Using biaxial strain in the (100) plane to steer MnFeCoPt (Pmmm) toward a chosen maximum atomic spin moment

At which biaxial strain in the (100) plane does the maximum atomic spin moment of MnFeCoPt (Pmmm) reach 2.855 μB, within 0.007 μB? We answer this with PBEsol calculations in SIESTA. The settings available for the runs are -1, -0.5, 0, +0.5 and +1 %, and no others.

First setting: 0 %. Result: 2.823 μB. That is too low. One run does not show which way to go, so a second run follows at -0.5 %. It gives 2.787 μB. From the last two runs, a linear estimate points to +0.44 %. Rounding to the nearest available setting, we run at +0.5 % and obtain 2.858 μB. This is within the tolerance, so the search ends here.